### Screening of crystals that contain germanium for a chosen bulk modulus

Which of 11 crystals that contain germanium reaches a bulk modulus of 163.92 GPa? A deviation of up to 7.00 GPa is accepted. The candidates are calculated one after the other, using CHGNet 0.3.0 in the chgnet package.

Earlier calculations give the mean nearest-neighbour distance for every candidate. The table lists them.

```
candidate                   mean nearest-neighbour distance (Å)
ZnGeN2 (P3m1)                                              1.89
WGeO5 (Pmma)                                               1.91
HfGeO4 (R-3m)                                              2.13
CsGeCl3 (cubic perovskite)                                 2.90
GeSe (rock salt)                                           2.83
ZrHfGe2O8 (C222)                                           1.95
V3GeS4O (P-6m2)                                            2.23
GeO2 (P4_2/mnm)                                            1.90
NbGe2 (P6_222)                                             2.70
GeO2 (rutile)                                              1.90
Ti3GeS4O (P-6m2)                                           2.22
```

Earlier results cover crystals that contain germanium. Within this group, the bulk modulus is mostly lower when the mean nearest-neighbour distance is larger. This trend guides the next choice.

1. GeSe is calculated first. It gives 43.54 GPa.
2. Since the value is too low, HfGeO4 follows. Its mean nearest-neighbour distance of 2.13 Å is smaller. The calculation gives 232.97 GPa.
3. Since the value is too high, NbGe2 follows. Its mean nearest-neighbour distance of 2.70 Å is larger. The calculation gives 158.20 GPa.

The tolerance is met. This crystal is the result of the search.